# Crystals of three elements screened for longitudinal speed of sound

I used PBEsol in the unnamed plane-wave code to find which of 11 crystals of three elements reaches a longitudinal speed of sound of 2.138 km/s. The tolerance was 0.200 km/s, and each run covered one candidate.

The volume per atom of every candidate is already known from earlier calculations. I have listed them below.

| candidate | structure | volume per atom (Å³) |
|---|---|---|
| Cs2SnI6 | Fm-3m | 42.787 |
| AlRu2Mo | P4/mmm | 13.877 |
| Ni3Cu3Sn2 | P-6m2 | 13.039 |
| Ca2ZnO3 | P-3m1 | 12.089 |
| Cs2SeBr6 | Fm-3m | 33.802 |
| TiAl5Ir | P4/mmm | 16.047 |
| Nb2CuRu | P4/mmm | 15.143 |
| YSc3O6 | Pmn2_1 | 10.821 |
| Li3Ag5O4 | C2/m | 14.320 |
| Zn5CdO6 | P3m1 | 12.411 |
| AlWSe4 | C2/m | 20.707 |

For crystals of three elements, earlier results link the two properties in opposite directions. Those with a larger volume per atom mostly have a lower longitudinal speed of sound. I picked candidates on that basis. TiAl5Ir came first. Its longitudinal speed of sound is 6.247 km/s. The result is above the target. I moved to a crystal with a larger volume per atom, Cs2SnI6 with 42.787 Å³. It comes out at 1.924 km/s. Too low, so I picked Cs2SeBr6, whose volume per atom is smaller at 33.802 Å³. Its result is 2.134 km/s. So this is the crystal that meets 2.138 km/s.